Using GFN1-xTB in tblite, I looked for the biaxial strain in the (001) plane that brings the mean nearest-neighbour distance of Al6As5P (Pm) to 2.349 Å, to within 0.002 Å. I should say that runs are possible at -4.5, -3, -1.5 and 0 % and at nothing in between.

I started at 0 %, which gave 2.397 Å. Up to now the value is too high. It is known that stretching a crystal usually moves its atoms apart. Following that, the search moves on to -3 %, where the result is 2.364 Å.

A straight line through the last two runs reaches the target at about -4.4 %. The nearest setting available is -4.5 %, which gave 2.348 Å. This result is close enough to 2.349 Å, so no further runs are needed. The search took three runs in total.